In this exercise we ask at which strain along [001] under uniaxial stress the density of Sc6GaBiC2 (P4/mmm) reaches 5.084 g/cm³, within 0.005 g/cm³. We answer it with PET-MAD-S 1.6 calculations in UPET 0.3.1. Only the settings 0, +1, +2 and +3 % are open to us, so we work with these.

We start at +1 %. The result is 5.154 g/cm³. The value so far is too high. Since stretching a crystal usually lowers its density, the next setting should be +2 %. It gives 5.119 g/cm³. Drawing a straight line through the last two points, we expect the target near +3.0 %. We run the closest setting, +3 %, and get 5.083 g/cm³. This is within the tolerance, so the search ends here.